Which of 9 crystals with the wurtzite structure has a band gap of 2.059 eV, within 0.090 eV? To find out, the band gap was calculated for one candidate after another with rev-vdW-DF2 in Quantum ESPRESSO 7.5. All structures had first been relaxed with PBEsol, and these relaxed structures were then used for the calculations.

The mean atomic mass of each candidate is already known and is listed in the table below.

```
candidate  mean atomic mass (u)
ZnS                       48.72
CdS                       72.23
ZnO                       40.69
MgS                       28.18
CuI                       95.22
ZnSe                      72.18
MgO                       20.15
MgSe                      51.64
ZnTe                      96.49
```

Earlier results for crystals with the wurtzite structure show that those with a higher mean atomic mass mostly have a smaller band gap, and this was used to guide the choice of candidates. The calculation for CuI, the first candidate, gives 1.187 eV. As this is too low, a crystal with a lower mean atomic mass was needed, and CdS, at 72.23 u, gives 1.061 eV. CdS gives a result further from the target, which goes against the rule of thumb and shows that the mean atomic mass is not all that counts. The search continues below. Since the result is too low, I moved to ZnS, whose mean atomic mass is lower at 48.72 u, and this gives 2.121 eV. As this falls within the tolerance, this crystal is the one sought, and no further crystals were examined.